The question addressed here is which of 10 crystals that contain strontium has an effective hole mass of 0.890 mₑ, within 0.060 mₑ. The effective hole mass is calculated with PBE in VASP, one candidate at a time. Earlier calculations provide the band gap for each candidate, as given in the following table.

\begin{tabular}{lrr}
\hline
candidate & structure & band gap (eV) \\
\hline
SrHfO3 & P4/mbm & 3.698 \\
SrCaHf2O6 & Cmmm & 3.665 \\
Sr2HfPbO6 & Amm2 & 0.655 \\
Sr2TiSnO6 & P4/m & 2.364 \\
Sr2ZrSnO6 & P4/m & 3.052 \\
SrMg2Bi2 & P-3m1 & 0.412 \\
SrCaTiO4 & I4mm & 1.919 \\
SrMgF4 & P4/mmm & 5.627 \\
Sr4Sb2O & I4/mmm & 0.985 \\
SrPbS2O8 & Pmc2\_1 & 4.328 \\
\hline
\end{tabular}

For crystals that contain strontium, earlier results indicate that the effective hole mass is mostly larger where the band gap is larger. The choice of the next candidate follows this.

1. Starting with SrMgF4, the calculation gives an effective hole mass of 2.117 mₑ.
2. The result lies above the target. Moving to a smaller band gap, the next candidate is SrCaTiO4, at 1.919 eV, and it gives 1.481 mₑ.
3. Since the value is too high, a candidate with a smaller band gap follows, namely SrMg2Bi2 with 0.412 eV. The calculation gives 0.083 mₑ.
4. A straight line through the last two results puts the target at a band gap of about 1.282 eV. Of the remaining candidates, Sr4Sb2O comes nearest (0.985 eV), and it gives 0.268 mₑ.

The search ends here without a match. Taken together with the guiding rule, the results so far place the band gap of the wanted crystal between 0.985 eV and 1.919 eV, yet none of the untried candidates falls in this interval. The closest result, obtained after four runs, was that of SrCaTiO4, at 1.481 mₑ.